# Which strain along [100] under uniaxial stress gives Zr2Hf3N5 (C2/m) the right density

At which strain along [100] under uniaxial stress does Zr2Hf3N5 (C2/m) reach a density of 11.253 g/cm³, within 0.007 g/cm³? We answer that by running r2SCAN calculations in VASP. We can only run it at -3, -2, -1 and 0 %, so those are the settings to pick from.

The first run, at 0 %, gives 11.159 g/cm³. The value so far is too low, and we know that stretching a crystal usually lowers its density. That points us to -1 %, which gives 11.202 g/cm³.

A straight line through the last two runs hits the target at about -2.2 %. The nearest setting we can use is -2 %, which gives 11.250 g/cm³. So we're within the tolerance, and that ends the search.

For reference, this is the full list of runs, kept in the order we ran them.

```
strain (%)  density (g/cm³)
0                    11.159
-1                   11.202
-2                   11.250
```